I wanted to find the share of Pd replaced by Pt at which Pd (fcc) had a lattice parameter a of 3.957 Å, to within 0.001 Å, and ran PBE calculations in VASP to find it. I was limited to runs at 0, 25, 50, 75 and 100 %, so no intermediate settings were tried.

At 0 %, the first result was 3.940 Å. The result from the first run, made at an end setting, was too low. Because no setting existed past that end, the search could only continue in one direction, and 50 % gave 3.949 Å.

From a linear estimate based on the last two runs, the target lay at about 94 %. I used 100 %, the nearest setting available, and got 3.968 Å. Drawing a straight line through the last two results put the target at roughly 71 %, so I ran the closest available setting, 75 %. It gave 3.957 Å. The result was within the tolerance, which ended the search after four runs.

Below is the full list of runs, in the same order as they were made.

```
share replaced (%)  a (Å)
0                   3.940
50                  3.949
100                 3.968
75                  3.957
```